Adjusting pressure to obtain a given density for Al3Pt2 (P-3m1)

At which pressure does the density of Al3Pt2 (P-3m1) come to 10.376 g/cm³, within 0.040 g/cm³? I settle this with r2SCAN calculations in GPAW 26.7.0. The protocol allows runs at 0, 4, 8, 12 and 16 GPa and at no other settings.

My first calculation is at 0 GPa, with a result of 9.760 g/cm³. The last run left the value too low. Given that pressure raises the density, the next setting should be 4 GPa. With it I get 9.984 g/cm³. From a straight line through the last two results, I expect the target near 11.0 GPa. At 12 GPa, the nearest setting I can use, the result is 10.390 g/cm³. The result lies within the tolerance. I end the search after three runs.